Tuning the volume per atom of Co5NiIr2 (C2/m) by strain along [100] under uniaxial stress

Exercise: at which strain along [100] under uniaxial stress does the volume per atom of Co5NiIr2 (C2/m) reach 12.105 Å³, within 0.009 Å³? Calculations with MACE-MPA-0 in MACE answer this. The available settings are limited to -1.6, -0.8, 0, +0.8 and +1.6 %.

The first run, at 0 %, gives 12.055 Å³.

So far the result is too low, and stretching a crystal usually gives it more volume. This points to +0.8 %, which gives 12.105 Å³. This matches 12.105 Å³ within the tolerance, which ends the search.